Locating the biaxial strain in the (001) plane at which KLaPt2Sb2 (Pmm2) reached the desired density

The search concerned KLaPt2Sb2 (Pmm2): at which biaxial strain in the (001) plane would its density be 8.344 g/cm³, within 0.007 g/cm³? It was carried out with PBE in VASP 6.6.1. No settings other than -1.5, -1, -0.5 and 0 % could be used for the runs.

The search began at -1 %, where the value came out at 8.387 g/cm³. So far the result had been too high. It is known that stretching a crystal usually lowers its density. The search therefore moved to -0.5 %, and this gave 8.341 g/cm³. It fell within the tolerance, so the search stopped at this point.